The question here is which strain along [100] under uniaxial stress brings the volume per atom of NbWO4 (Cmmm) to 11.244 Å³ within 0.008 Å³. It is answered with PBEsol calculations in the unnamed plane-wave code. The choice is limited to -2.4, -1.6, -0.8 and 0 %, because runs were possible only at these settings.

The first run, at 0 %, gives 11.302 Å³. Up to this point the value was too high. It is known that stretching a crystal usually gives it more volume, so the search moved to −0.8 % and obtained 11.249 Å³. This is within the tolerance, so the search ended after two runs.